This section looks for one among 8 crystals of space group R3m with a minimum direct gap of 1.1 eV, within 0.2 eV. Candidates are calculated one at a time with G0W0@PBEsol in VASP 6.6.1. Before these calculations, the structures were relaxed with PBEsol. The candidates and their known values of mean atomic mass are shown below.

| candidate | mean atomic mass (u) |
|---|---|
| ScGaAsP | 55.14 |
| InBN2 | 38.41 |
| GaInO3 | 46.51 |
| TiSiC2 | 24.99 |
| Al2O3 | 20.39 |
| MgHgTeSe | 107.87 |
| KNbO3 | 36.00 |
| Sr2ClF3 | 44.61 |

The choice is guided by earlier results. For crystals of space group R3m, those with a higher mean atomic mass mostly show a smaller minimum direct gap.

1. The search starts with GaInO3. It gives 3.0 eV.
2. The value is too high. So the search moves to a higher mean atomic mass. The next candidate is ScGaAsP (55.14 u), which gives 1.9 eV.
3. This is too high. So the next candidate should have a higher mean atomic mass. It is MgHgTeSe, with a mean atomic mass of 107.87 u. It gives 0.8 eV.

The search ended without a match. From the results so far and the search rule, the wanted crystal should have a mean atomic mass between 55.14 u and 107.87 u. None of the untried candidates lies in that range. The closest result was that of MgHgTeSe, with 0.8 eV.